# Identifying a crystal with a given refractive index at 193 nm among crystals of space group P4/mmm

Which of 11 crystals of space group P4/mmm has a refractive index at 193 nm of 1.80 (tolerance 0.05)? Candidates are evaluated sequentially with r2SCAN in VASP 6.6.1. From earlier calculations, the candidates have the following minimum direct gaps:

| candidate | minimum direct gap (eV) |
|---|---|
| LaYAl2O6 | 4.08 |
| CaMg2AsN | 0.40 |
| Ca6SiSnO2 | 0.15 |
| ZrSnPb2O6 | 2.96 |
| Sr2ZrSnO6 | 3.75 |
| CaMg2PN | 0.64 |
| HfSnPb2O6 | 3.01 |
| CaMg2SbN | 0.46 |
| ZrGe2SnO6 | 1.93 |
| TaAlPb2O6 | 1.86 |
| Mg3BN3 | 0.84 |

For crystals of space group P4/mmm, a higher refractive index at 193 nm is mostly found together with a larger minimum direct gap, according to earlier results. Candidates are chosen accordingly.

1. The first calculation, for Ca6SiSnO2, yields 1.09.
2. The result is too low. Next is a crystal with a larger minimum direct gap: TaAlPb2O6, with 1.86 eV. It gives 2.35.
3. A straight line through the last two results places the target at a minimum direct gap of about 1.11 eV. The closest remaining candidate is Mg3BN3 (0.84 eV), which gives 2.31.
4. The next candidate, CaMg2AsN, has a smaller minimum direct gap of 0.40 eV, chosen because the last result was too high. Its result is 1.30.
5. A linear estimate in minimum direct gap gives about 0.62 eV. The best match left is CaMg2PN (0.64 eV), with 1.37.

We find no crystal that meets the criterion. The expected minimum direct gap lies between 0.64 eV and 0.84 eV, as inferred from the computed values and the rule used to select candidates. None of the candidates not yet computed has a minimum direct gap in that range. The closest computed value, 1.37, belongs to CaMg2PN.